# Determination of the biaxial strain in the (10-10) plane at which Mg2Ge2N3Cl3 (R3) attains a specified minimum direct gap

At which biaxial strain in the (10-10) plane does the minimum direct gap of Mg2Ge2N3Cl3 (R3) come to 1.629 eV, to within 0.010 eV? This is answered here by PBEsol calculations using VASP 6.6.1. No settings other than 0, +1.2, +2.4 and +3.6 % are available for runs.

At +1.2 %, a value of 1.769 eV is obtained. As the result is too high and a single run does not indicate the direction, a second calculation is performed at +2.4 %, yielding 1.689 eV.

A straight line through the last two runs reaches the target at about +3.3 %. The nearest available setting, +3.6 %, gives 1.625 eV. With this result inside the tolerance, the search is complete after three runs.